Our task is to find, among 13 crystals that contain zirconium, a crystal whose formation energy equals -0.7264 eV/atom within 0.0800 eV/atom. Calculations with rMS-RPBEl in VASP 6.6.1 are carried out for one candidate at a time.

We have at our disposal the mean atomic mass of each candidate, listed in the table below.

```json
[
  {"candidate": "Zr2HfTiS6O2 (C2)", "mean atomic mass (u)": 52.76},
  {"candidate": "ZrTi2C3 (Immm)", "mean atomic mass (u)": 37.17},
  {"candidate": "Zr3Al3Cu2Pt (P-62m)", "mean atomic mass (u)": 75.20},
  {"candidate": "Zr3Al3Cu2Pd (P-62m)", "mean atomic mass (u)": 65.35},
  {"candidate": "ZrS2 (Pca2_1)", "mean atomic mass (u)": 51.78},
  {"candidate": "ZrTiIrMo (F-43m)", "mean atomic mass (u)": 106.82},
  {"candidate": "Zr2HfTiS2O6 (C2)", "mean atomic mass (u)": 47.41},
  {"candidate": "Zr3Al3Cu2Rh (P-62m)", "mean atomic mass (u)": 64.96},
  {"candidate": "Ba2ZrTaO6 (Fm-3m)", "mean atomic mass (u)": 64.28},
  {"candidate": "Sc2ZrN3 (P-3m1)", "mean atomic mass (u)": 37.19},
  {"candidate": "Zr3Al3NiCu2 (P-62m)", "mean atomic mass (u)": 60.04},
  {"candidate": "Zr2HfTiS8 (C222)", "mean atomic mass (u)": 55.44},
  {"candidate": "Zr2C (Fd-3m)", "mean atomic mass (u)": 64.82}
]
```

Earlier results for crystals that contain zirconium show that those with a higher mean atomic mass mostly have a higher formation energy as well. This guides the choice of the next candidate. The first candidate is Zr2HfTiS2O6. Its formation energy comes out as -2.5443 eV/atom. Too low a value calls for a higher mean atomic mass. The next candidate is Zr3Al3Cu2Pt, at 75.20 u, and it yields -0.7024 eV/atom. The value is within the tolerance of the target, and this crystal is the one sought.